### Pressure as a means of setting the band gap of ZrHfSi2O8 (Amm2)

We determine the pressure at which the band gap of ZrHfSi2O8 (Amm2) reaches 2.655 eV to within 0.010 eV, using rev-vdW-DF2 calculations in CP2K. Prior to these calculations, all structures were relaxed using PBE+D3(BJ). The settings considered here are limited to 0, 1.5, 3 and 6 GPa.

A first run is performed at 0 GPa and gives 2.780 eV. The starting setting lay at the end of the available range and produced a value that was too high. Only settings on one side are thus admissible, and 3 GPa, tested next, gives 2.620 eV. Since the target falls between the values obtained at 0 GPa and 3 GPa, an intermediate setting, 1.5 GPa, is chosen next. It gives 2.692 eV. The target of 2.655 eV lies between the results for the adjacent settings 1.5 GPa and 3 GPa, yet neither falls within the tolerance. The closer of the two is 3 GPa, at 2.620 eV, and linear interpolation places the target at approximately 2.3 GPa.